### Searching crystals of space group C2/m for a chosen effective hole mass

Candidate by candidate, r2SCAN+rVV10 calculations in VASP test 12 crystals of space group C2/m for an effective hole mass within 0.007 mₑ of 0.323 mₑ. The structures come from an earlier relaxation with r2SCAN+D3(BJ).

Earlier calculations already give the band gap of each candidate, listed below.

| candidate | band gap (eV) |
|---|---|
| SnSeS | 1.116 |
| Pt3SnS8 | 1.169 |
| Ga2SeS | 1.646 |
| Ge3As2P | 0.647 |
| Sc6Te7Se2 | 0.948 |
| ZrSeS | 0.732 |
| Bi6Te7Se2 | 0.733 |
| Al2GaTe3 | 1.630 |
| ZrHfSe4 | 0.665 |
| BiCl | 0.704 |
| BiI | 0.950 |
| BiBr | 0.829 |

Earlier data on crystals of space group C2/m suggest that the band gap and the effective hole mass rise together: a larger band gap mostly comes with a larger effective hole mass. The choice of candidates follows this.

For ZrSeS, the first candidate, the calculation returns 0.452 mₑ.

That is too high, so we pick a crystal with a smaller band gap: Ge3As2P, with 0.647 eV. It gives 0.312 mₑ.

A linear estimate from the last two results points to a band gap near 0.654 eV. The closest candidate left is ZrHfSe4, at 0.665 eV, which yields 0.320 mₑ.

The result meets the target of 0.323 mₑ, so this crystal is the answer.